For Zn4TeSe2S (Pmm2), the band gap should be 0.95 eV, within 0.01 eV. Which pressure gives this? PBEsol calculations in Quantum ESPRESSO are used to find out. Runs are possible only at 0, 1, 2 and 4 GPa.

The first run is at 0 GPa. It gives 0.90 eV. The first run sat at an end of the range. Its value was too low. So only the settings on one side are left. We try 1 GPa next and get 0.95 eV. That is close enough. The search took two runs.